Using VASP with r2SCAN, we search for the biaxial strain in the (0001) plane giving LaGa2Pt3 (P6/mmm) a mean nearest-neighbour distance of 2.690 Å, within 0.001 Å. Any run has to use one of 0, +1, +2 and +3 %.

A first run at 0 % returns 2.688 Å. It is known that stretching a crystal usually moves its atoms apart. As the current value is too low, the search moves to +2 % and obtains 2.698 Å. The results at 0 % and +2 % enclose the target, so +1 % comes next and yields 2.693 Å. Closest to 2.690 Å is 0 %, with 2.688 Å, but it still lies outside the tolerance, as does its neighbour in the pair 0 % and +1 %. The target lies between their results. Drawing a straight line between them, it would be met at about +0.4 %.